For MoSe2 (P6_3/mmc), the number of layers is sought at which the electron affinity equals 4.32 eV to within 0.01 eV. The runs use rev-vdW-DF2 in Quantum ESPRESSO 7.5. Calculations can be done at 1, 2, 3 and 5 layers and at no other setting.

The search begins at 1 layer, with a result of 4.03 eV.

A value that is too low at the outermost setting leaves a single direction open. The search therefore continues with 3 layers and obtains 4.26 eV.

Moving in the same direction, since the last step did not go far enough, the next run at 5 layers yields 4.32 eV.

The result lies close enough to 4.32 eV, so the search stops after three runs.